Target: a lattice parameter a of 5.74 Å ± 0.01 Å for AlAgSe2 (I-42d). Runs with HSE06 in the unnamed plane-wave code vary the share of Se replaced by S until the target is met. Runs are possible only at 0, 25, 50, 75 and 100 %.

The first run, at 0 %, gives 6.01 Å. The first run sits at an end of the available range, and its value is too high. This leaves settings on one side only. The next run uses 25 % and gives 5.94 Å. The linear estimate from the last two runs is about 96 %. We run at 100 %, the closest available setting, and get 5.74 Å. The value falls within the tolerance. No further run is needed.

In order of execution, the runs are as follows.

| share replaced (%) | a (Å) |
|---|---|
| 0 | 6.01 |
| 25 | 5.94 |
| 100 | 5.74 |